For ScAlO3 (R3c), we search for the biaxial strain in the (0001) plane that gives a volume per atom of 9.88 Å³ within 0.03 Å³, using SevenNet-0 in SevenNet 0.13.0. Runs exist only at the following settings: -1.5, 0, +1.5 and +3 %.

Starting at 0 %, the calculation gives 10.06 Å³.

The value so far is too high. Since stretching a crystal usually gives it more volume, the search moves to -1.5 %, which gives 9.89 Å³.

That matches the target of 9.88 Å³ within the tolerance, and the search ends after two runs.